In search of the right strain along [010] under uniaxial stress: the band gap of BaSrTi2O6 (Cm)

Using PBEsol in Quantum ESPRESSO, I looked for the strain along [010] under uniaxial stress at which the band gap of BaSrTi2O6 (Cm) equals 1.95 eV to within 0.01 eV. The settings available to me were limited to -1.5, -1, -0.5 and 0 %.

At 0 %, the result is 1.93 eV. Because I had started at an extreme setting and fallen short, there was only one direction left to go. I moved to -0.5 % and obtained 1.95 eV. At -0.5 %, the result of 1.95 eV is close enough to 1.95 eV. It took two runs.